Candidates are taken from 9 crystals of space group P4/nmm and calculated one by one with VASP 6.6.1 at the PBE+D3(BJ) level, until one has a static permittivity within 0.20 of 7.20. The table lists the band gap of every candidate, taken from earlier calculations.

```
candidate  band gap (eV)
SrHBr                3.7
BiIO                 1.6
ZnSe                 1.5
SrHI                 3.1
SrHCl                4.0
CsNaS                2.7
LaIO                 3.2
LiHO                 4.4
YIO                  3.4
```

Among crystals of space group P4/nmm, a larger band gap has mostly gone with a lower static permittivity in earlier results, and the search uses this.

Candidate 1: LaIO, result 13.14. The result exceeds the target. The next choice, SrHBr, has a larger band gap of 3.7 eV and gives 9.31. A straight line through the last two results puts the target at a band gap of about 4.0 eV. Of the candidates left, SrHCl comes nearest, at 4.0 eV, and it gives 8.76. This is too high, so a crystal with a larger band gap is next: LiHO, with 4.4 eV. It gives 7.11. The crystal sought has been found, after four runs.